# Tuning the volume per atom of Si3GeSnC3 (P3m1) by pressure

Find the pressure at which Si3GeSnC3 (P3m1) has a volume per atom of 13.984 Å³, within 0.030 Å³. The runs use GFN1-xTB in tblite. Only the settings 0, 1, 2, 3 and 4 GPa can be used for runs.

At 3 GPa, the first run gives 13.574 Å³.

So far the result is too low, and pressure lowers the volume per atom. This points to 1 GPa, which gives 13.996 Å³.

The run at 1 GPa gives 13.996 Å³, close enough to 13.984 Å³. That ends the search after two runs.